## Locating the strain along [001] under uniaxial stress at which Mg2ZnPd (P4/mmm) reaches a target volume per atom

Target: a volume per atom of 16.298 Å³ for Mg2ZnPd (P4/mmm), within 0.006 Å³. Variable: strain along [001] under uniaxial stress. Method: PBEsol in VASP. The available settings are limited to -0.5, 0, +0.5 and +1 %.

Starting at 0 %, the calculation gives 16.308 Å³.

Stretching a crystal usually gives it more volume. With the value too high, the next run uses -0.5 % and gives 16.280 Å³.

Settings -0.5 % and 0 % are neighbours, and the target 16.298 Å³ falls between their results. Both lie outside the tolerance, so no setting is accepted. 0 % comes closest, with 16.308 Å³. By linear interpolation the target corresponds to roughly -0.18 %.